Adjusting biaxial strain in the (001) plane to reach a target bulk modulus for GaAlN2 (P-4m2)

This section describes a search for the biaxial strain in the (001) plane at which the calculated bulk modulus of GaAlN2 (P-4m2) equals 203.6 GPa within 0.8 GPa. All runs used PBEsol as implemented in Quantum ESPRESSO. Runs are available at -1, -0.5, 0, +0.5 and +1 % and at no other settings.

We began at 0 %, which yields 195.8 GPa. Since the first value is below the target and its dependence on the setting is not yet known, a second run at −0.5 % was made. The result is 199.6 GPa.

A linear estimate based on the last two points places the target near −1.03 %. We therefore ran at −1 %, the closest setting available, and obtained 203.4 GPa. With the target of 203.6 GPa now matched within the tolerance, the search ends after three runs.

The following table gives every run mentioned above, in the sequence in which the runs were carried out.

| strain (%) | bulk modulus (GPa) |
|---|---|
| 0 | 195.8 |
| −0.5 | 199.6 |
| −1 | 203.4 |